Using PBE in GPAW, the density of states near the Fermi level was calculated for one candidate at a time, to find which of 15 crystals that contain molybdenum reaches 0.559 states/eV per atom, within 0.020 states/eV per atom. Structures were relaxed with r2SCAN first, and the properties were then calculated on those fixed structures with a different method.

The mean atomic mass of every candidate is already known and is listed below.

\begin{tabular}{lrr}
\hline
candidate & structure & mean atomic mass (u) \\
\hline
TiTaNbMo3 & Cmm2 & 101.6 \\
NbMo3 & R-3m & 95.2 \\
AlRhRuMo & P4mm & 81.7 \\
TiMoSi4 & Amm2 & 42.7 \\
TiMoSi2 & Pmm2 & 50.0 \\
IrMoO5 & Amm2 & 52.6 \\
WMoO5 & Amm2 & 51.4 \\
MoN & NiAs type & 55.0 \\
ZrMoN2 & P-6m2 & 53.8 \\
Al2WMo & C2/m & 83.4 \\
Hf2Ru3MoSi3 & Amm2 & 93.4 \\
NbMoCN & P3m1 & 53.7 \\
WMoO6 & P4/mmm & 47.0 \\
W2MoN3 & P-6m2 & 84.3 \\
Ta2Ru3MoSi3 & Amm2 & 93.9 \\
\hline
\end{tabular}

Within crystals that contain molybdenum, the mean atomic mass and the density of states near the Fermi level have mostly risen together in earlier results: a higher mean atomic mass, a higher density of states near the Fermi level. That helps decide where to look.

1. Starting with IrMoO5, the calculated density of states near the Fermi level is 0.268 states/eV per atom.
2. Below the target, so the search turns to a higher mean atomic mass. For Al2WMo, with a mean atomic mass of 83.4 u, the result is 0.525 states/eV per atom.
3. A straight line through the last two results puts the target at a mean atomic mass of about 87.5 u. Of the crystals left, W2MoN3 comes nearest (84.3 u), and it gives 0.556 states/eV per atom.

This crystal is the one we were looking for, so the search stops here.